# Strain along [001] under uniaxial stress as a control on the mean nearest-neighbour distance of Ca4Bi2O (I4/mmm)

At which strain along [001] under uniaxial stress does the mean nearest-neighbour distance of Ca4Bi2O (I4/mmm) come to 2.65 Å, within 0.01 Å? Calculations with PBE+D3(BJ) in CP2K 2026.2 are used to answer this. Runs are possible at -3, -1.5, 0, +1.5 and +3 % only, so the answer has to be one of these settings.

With the setting at 0 %, the first result is 2.70 Å.

With the value too high, the choice of the next setting follows from the fact that stretching a crystal usually moves its atoms apart. It is -3 %, with a result of 2.65 Å. Here the target of 2.65 Å is met within the tolerance, after two runs in total.